Which of 12 crystals that contain gadolinium reaches a volume per atom of 10.99 Å³ within 0.40 Å³? I address this with PBE+U calculations in VASP, one candidate after another.

The following table lists the mean atomic mass of all candidates, which is known beforehand.

```
candidate   structure  mean atomic mass (u)
GdCdBrO2       P2_1/m                  76.3
Gd3CoAu5          R-3                 168.4
GdCo6Ge6         Cmcm                  72.8
GdMg8In4         C2/m                  62.4
Gd3Pt4Ge4       I-43m                 140.2
NdGdCd2Rh2       Pnma                 122.0
Gd2In8Fe       P4/mmm                 117.2
Gd3Sc8Ru4       Fm-3m                  82.4
GdSiBO5        P3_121                  34.5
Gd2Zn6Ge3       P-62m                  84.1
Gd3Si2ClO8       C2/c                  49.4
Gd6Tl23B        Fm-3m                 188.5
```

I guide the selection by a trend seen in earlier results for crystals that contain gadolinium: a higher mean atomic mass mostly comes with a larger volume per atom. The first candidate is GdCdBrO2, for which I obtain 22.64 Å³. Too high. A crystal with a lower mean atomic mass comes next, namely Gd3Si2ClO8 at 49.4 u, which gives 13.65 Å³. From a linear estimate based on the last two results, I expect the target near a mean atomic mass of 41.4 u. The nearest remaining candidate is GdSiBO5, at 34.5 u, which yields 10.99 Å³. I therefore take this crystal as the one I was looking for, since its result meets the target within the tolerance. In total I made three runs.